**Pressure and the density of CdNiO4 (Imma)**

The task is to find the pressure at which CdNiO4 (Imma) has a density of 5.15 g/cm³, to within 0.05 g/cm³. Calculations with PET-OMAD-S, run in UPET, are used for this. The admissible settings are 0, 3, 6 and 9 GPa, and no values between them are computed.

A first calculation at 9 GPa gives 5.45 g/cm³. The value so far is too high. Since pressure raises the density, the next setting is 3 GPa, which gives 4.90 g/cm³. The last two results, joined by a straight line, meet the target at about 5.7 GPa. At 6 GPa, the available setting closest to this, the result is 5.15 g/cm³. This meets the target of 5.15 g/cm³ within the tolerance. The search is complete.